Share of Mg replaced by Zn as a control on the electronic permittivity of Mg4SiSnO8 (F-43m)

We want the electronic permittivity of Mg4SiSnO8 (F-43m) at 3.84, within 0.05. Calculations with r2SCAN in the unnamed plane-wave code tell us which share of Mg replaced by Zn achieves this. We treat the settings as a discrete list: 0, 25, 50, 75 and 100 %. A run at any value outside this list is not possible.

We begin at 0 %, which gives 3.16. Our first choice is the setting at one end of the range, and the result is too low. Only one side is left to search. We continue with 25 %, which gives 3.40. A straight line through the last two runs reaches the target at about 71 %. The nearest available setting is 75 %, which gives 3.86. This result meets the target within the tolerance, and the search ends.